## Search over thickness of a film with (11-20) faces for a target work function in TaSiC2 (P3m1)

The question addressed here is what thickness of a film with (11-20) faces gives TaSiC2 (P3m1) a work function of 4.126 eV, within 0.010 eV. It is answered by a sequence of PBE calculations in GPAW. Calculations are available only at the following settings: 4.8, 6.4, 8 and 9.7 Å.

The search begins at 4.8 Å, where the result is 4.225 eV. At the extreme setting used first, the value was too high. This leaves only the settings on one side to be tried. The run at 6.4 Å gives 4.121 eV. This lies within the tolerance around the target of 4.126 eV, and the search ends after two runs.